# Screening point defects in crystals that contain tungsten for a wanted change in volume per atom

We look among 12 point defects in crystals that contain tungsten for a change in volume per atom of -1.374 % within 0.100 %, calculating one candidate after another with PET-OMat-S+D3(BJ) in UPET 0.3.1.

Each candidate's distance to the site's neighbours, taken from earlier calculations, is listed below.

```
candidate   crystal structure                                                              defect  mean distance to neighbours (Å)
W3MoSe5S3                P3m1                                          Cl-doped, cell of 36 atoms                           2.4564
W3MoTe2Se6               Pmm2                                           P-doped, cell of 24 atoms                           2.4445
WMo3TeS7                 P3m1                                           V-doped, cell of 36 atoms                           2.5006
W4TeSe7                  P3m1                                           I-doped, cell of 36 atoms                           2.7512
WSnSeS3                  P3m1  As-doped, −1% biaxial strain in the (0001) plane, cell of 24 atoms                           2.5963
WSeS                    P-6m2                                                               25% V                           2.4089
W4Te3Se5                 P3m1                                          Bi-doped, cell of 36 atoms                           2.8535
WMo3S8                   Pmm2                                          Cr-doped, cell of 24 atoms                           2.3183
WMoTeS3                  P3m1                                                            5.56% Bi                           2.8346
W2Mo3Se7S3                 Cm                                          Cl-doped, cell of 30 atoms                           2.4692
W2Mo2Se3S5               P3m1                                          Sb-doped, cell of 36 atoms                           2.6057
W4Se7S                   P3m1                                          Br-doped, cell of 36 atoms                           2.6080
```

Guide: for point defects in crystals that contain tungsten, earlier results show a larger change in volume per atom mostly where the distance to the site's neighbours is larger.

The first run, for Cl-doped W2Mo3Se7S3, gives 0.468 %. To come down, the search turns to a smaller distance to the site's neighbours: Cr-doped WMo3S8 (distance to the site's neighbours 2.3183 Å) yields -1.457 %. This crystal is therefore the answer, found after two runs.